**Screening crystals that contain germanium for a target band gap**

I was looking for one among 16 crystals that contain germanium with a band gap of 2.523 eV, to within 0.200 eV. Each candidate was calculated in turn in GPAW using GLLB-SC. The structures were not relaxed in these runs, as that had already been done with PBE. The mean atomic mass of each candidate was already known and is listed below.

| candidate | structure | mean atomic mass (u) |
|---|---|---|
| Ge6Sn3Te3Se4S2 | Cm | 86 |
| Si3Ge5 | P-43m | 56 |
| Ge3Sn3N8 | P-6 | 49 |
| ZrHfGe2O8 | I-4 | 45 |
| Ge3PbTe2SeS | Pm | 99 |
| Si2Ge | I-4m2 | 43 |
| Ge3Sn3N8 | C2 | 49 |
| SiGe | Pmma | 50 |
| MgGeP2 | I-42d | 40 |
| GeSn3O8 | C2/m | 46 |
| GeO2 | P4_2/mnm | 35 |
| GeSn5N8 | Pm | 56 |
| GePbCl4 | R-3m | 70 |
| Li2GeTeO6 | R3 | 31 |
| ScNbGe2O6 | Amm2 | 38 |
| GeSiC2 | P6_3mc | 31 |

In earlier results for crystals that contain germanium, the band gap was mostly smaller when the mean atomic mass was higher, which I used to pick the next candidate.

The first candidate was GeSiC2, and its band gap came out as 3.018 eV.

That was too high, so I took a crystal with a higher mean atomic mass next: GeO2, with a mean atomic mass of 35 u. It gave 2.953 eV.

Too high, so I moved to a higher mean atomic mass and tried ScNbGe2O6, whose mean atomic mass is 38 u. The result was 4.694 eV.

The step to ScNbGe2O6 led away from the target, against expectation, so the mean atomic mass did not tell the whole story. The search continued. Since the value was too high, I went for Si3Ge5, with a higher mean atomic mass of 56 u. It came out at 0.487 eV.

The last two points, on a straight line, pointed to a mean atomic mass of about 47 u. Among the remaining crystals, GeSn3O8 with 46 u was closest. It gave 2.479 eV.

That was within the tolerance of the target, so this crystal was the one I was looking for.